**Searching crystals that contain silicon for a wanted mean nearest-neighbour distance**

We search 11 crystals that contain silicon for a mean nearest-neighbour distance of 2.553 Å, within 0.030 Å. Each candidate needs its own calculation. These use SevenNet-0 in SevenNet. The table below lists the candidates with their known mean atomic mass.

```json
[
  {"candidate": "SnGeSiC (Cm)", "mean atomic mass (u)": 57.9},
  {"candidate": "Si2Ge3Sn (I-4m2)", "mean atomic mass (u)": 65.5},
  {"candidate": "ZrSi3O8 (R3m)", "mean atomic mass (u)": 25.3},
  {"candidate": "ZnCd2Co6Si3 (Cmmm)", "mean atomic mass (u)": 60.7},
  {"candidate": "Ni2Si (Pnma)", "mean atomic mass (u)": 48.5},
  {"candidate": "ZrSiGeSnO8 (Pm)", "mean atomic mass (u)": 36.6},
  {"candidate": "Mg4SiGeO8 (I-4)", "mean atomic mass (u)": 23.3},
  {"candidate": "HfSiC2 (Cm)", "mean atomic mass (u)": 57.6},
  {"candidate": "SrTiRu6Si4 (P6/mmm)", "mean atomic mass (u)": 71.2},
  {"candidate": "SiC2 (P-3m1)", "mean atomic mass (u)": 17.4},
  {"candidate": "TiVSi4 (Amm2)", "mean atomic mass (u)": 35.2}
]
```

The choice is guided by earlier results for crystals that contain silicon. In those, the mean atomic mass and the mean nearest-neighbour distance mostly increase together. A higher mean atomic mass therefore points to a larger mean nearest-neighbour distance.

The first candidate is SiC2. Its mean nearest-neighbour distance comes out as 1.649 Å. We are below the target. Next is Si2Ge3Sn, with a higher mean atomic mass of 65.5 u. Its result is 2.470 Å. By a straight line through the last two results, we need a mean atomic mass of about 70.4 u. SrTiRu6Si4 has 71.2 u, the nearest value left. Its result is 2.533 Å. The result is close enough to the target. This crystal is the answer.